I searched for the biaxial strain in the (0001) plane at which the maximum atomic spin moment of MnFe2Ni9 (P-3m1) is 3.15 μB, give or take 0.01 μB, using PBEsol in Quantum ESPRESSO 7.5. The setup allows runs at -3, -1.5, 0, +1.5 and +3 %, but not at any other setting.

I started at 0 %, which gave 3.08 μB. Since the value was too low and a single run gives no direction, I tried +1.5 % next and got 3.15 μB. Since that falls inside the tolerance, no further runs were needed. In total it took two runs.